Here the question is which of 14 films with (010) faces reaches an electron affinity of 1.751 eV within 0.100 eV, answered by calculating one candidate at a time with r2SCAN in VASP 6.6.1.

From earlier calculations, the band gap is already known for every candidate. These values are collected below.

```
candidate       crystal structure    film  band gap (eV)
Ge2SiN4(010)               P2_1/m   4.5 Å           0.82
MgSiN2(010)                Pna2_1  16.2 Å           3.59
AlGaIn4N6(010)                 Cm  10.2 Å           1.00
GaAlN2(010)                    Cm   7.9 Å           2.64
ZrGeO4(010)                P2_1/c   9.3 Å           3.50
BiSI(010)                    Pnma   6.2 Å           1.77
Pb3Se2S(010)                 Immm   9.1 Å           1.13
AlIn2Sb3(010)                Imm2   6.8 Å           0.48
GaIn2P3(010)                 Imm2   6.1 Å           0.91
TiTaAl2C4(010)               C2/m   6.2 Å           0.20
TiGeO4(010)                  Cmmm   9.6 Å           1.17
YScO3(010)                 P2_1/m   5.6 Å           3.53
BaSnS2(010)                P2_1/c  18.7 Å           2.20
NaHS(010)                  P2_1/m   9.0 Å           3.86
```

For films with (010) faces, earlier results indicate that the electron affinity is mostly smaller where the band gap is larger. This relation was used to choose candidates.

1. Calculation starts with MgSiN2(010), which gives 2.073 eV.
2. As the value is above the target, NaHS(010) is chosen next for its larger band gap of 3.86 eV, and it gives 1.818 eV.

Hence this crystal is the one being looked for, and no further candidates need to be examined.